Determination of the biaxial strain in the (0001) plane required for a target band gap in Al2O3 (R3m)

For Al2O3 (R3m), the biaxial strain in the (0001) plane required to bring the band gap to 5.77 eV, within 0.02 eV, was established by a series of HSE06@PBE calculations with GPAW 26.7.0. The structures used here were obtained from a preceding relaxation with r2SCAN. The available settings are restricted to -0.75, 0, +0.75 and +1.5 %.

A first run at +0.75 % gave 5.91 eV. The first result is above the target, so a second point at 0 % was calculated to find the direction of change. A value of 6.06 eV was obtained.

A linear estimate based on the last two results places the target near +1.45 %. The closest available setting is +1.5 %, at which 5.76 eV was obtained. The target of 5.77 eV is thus met within the tolerance, and the search was concluded after three runs.